Targeting a prescribed minimum direct gap of YNbO4 (P-4m2) via the pressure

We determine the pressure at which the minimum direct gap of YNbO4 (P-4m2) reaches 2.986 eV within 0.010 eV, using mBJ calculations in VASP. The calculations used structures relaxed at the PBE level. Calculations are available only at the following settings: 0, 4, 8, 12 and 16 GPa.

The first run, at 0 GPa, gives 2.857 eV.

An extreme setting was tried first. Its result was too low, which leaves only the settings on one side of it. Of these, 8 GPa is run next and gives 2.982 eV.

As this is within tolerance of the target value, no further runs are needed.